Which of 9 films that contain vanadium has a surface energy of 0.80 J/m², within 0.04 J/m²? The surface energy is calculated with CHGNet 0.3.0 in the chgnet package, one candidate at a time.

The table lists the mean nearest-neighbour distance of each candidate, as obtained in earlier calculations.

```
candidate      crystal structure   film  mean nearest-neighbour distance (Å)
Hf2VRh(110)               P4/mmm  4.5 Å                                 2.73
Li2VAlO4(100)               Pmmn  8.1 Å                                 1.88
V4GaS8(001)                F-43m  4.8 Å                                 2.27
BiVO4(100)                P4/nbm  5.6 Å                                 1.84
VPd3(100)                 I4/mmm  7.6 Å                                 2.60
V2O5(010)                   Pmmn  5.8 Å                                 1.73
V2ZnAl(110)               P4/mmm  7.3 Å                                 2.53
VPt3(111)             Cu3Au type  8.9 Å                                 2.63
VO2(001)                  rutile  7.1 Å                                 1.83
```

The choice is guided by earlier results for films that contain vanadium: where the mean nearest-neighbour distance is larger, the surface energy is mostly higher as well.

1. The first candidate is V4GaS8(001), with a surface energy of 0.15 J/m².
2. Too low. Next is Hf2VRh(110), whose mean nearest-neighbour distance is larger at 2.73 Å, giving 1.26 J/m².
3. A straight line through the last two points calls for a mean nearest-neighbour distance of about 2.54 Å. V2ZnAl(110), whose mean nearest-neighbour distance is 2.53 Å, comes nearest and gives 1.19 J/m².

Search ended without a match after three runs. From the results and the search rule, the wanted crystal should have a mean nearest-neighbour distance between 2.27 Å and 2.53 Å, but no untried candidate falls in that range. Closest result: V2ZnAl(110), at 1.19 J/m².